Goal of this workflow: among 11 crystals of three elements, find one whose minimum direct gap is within 0.09 eV of 0.78 eV. The candidates are calculated one at a time in SIESTA at the revPBE+D3 level. Before these calculations, the crystal structures had been relaxed with PBE.

To guide the choice, here is the known mean atomic mass of each candidate.

```
candidate  structure  mean atomic mass (u)
GaAlAs2           Cm                    62
GeSnO4        P2_1/c                    43
LiPS3           C2/m                    27
ZnSiSb2        I-42d                    84
Cd5Se2S3         R3m                    82
GeSnO4        Pmn2_1                    43
GaAlP2            Cm                    40
BaZnO2        P3_121                    59
AlGa5As6          Cm                    69
GaAlN2            Cm                    31
GaAlN2          P3m1                    31
```

The search draws on a trend seen in earlier results for crystals of three elements: a higher mean atomic mass mostly comes with a smaller minimum direct gap. The first candidate is ZnSiSb2, and its minimum direct gap comes out at 0.44 eV. Too low, so we pick a candidate with a lower mean atomic mass. Cd5Se2S3 has 82 u and gives 0.83 eV. That matches 0.78 eV within the tolerance, so this crystal is the one, found after two runs.